**Finding the biaxial strain in the (001) plane that gives Si3GeO8 (Cmmm) a chosen minimum direct gap**

For Si3GeO8 (Cmmm), the minimum direct gap should reach 3.70 eV, within 0.02 eV. The task is to find the biaxial strain in the (001) plane at which this happens. Each run is a TPSS calculation in VASP. Results can be computed for -1.6, -0.8, 0, +0.8 and +1.6 %, but not for any other setting.

A first run is made at -1.6 %. It gives 3.98 eV. A value above the target at the end of the range leaves only one direction open. The run with -0.8 % comes next and gives 3.88 eV. A linear estimate from the last two runs puts the target near +0.64 %. The closest setting I can use is +0.8 %. The result there is 3.69 eV. The target of 3.70 eV is met within the tolerance. The search took three runs.

All runs are collected in the following table. They appear in the order in which they were done.

```
strain (%)  minimum direct gap (eV)
-1.6                           3.98
-0.8                           3.88
0.8                            3.69
```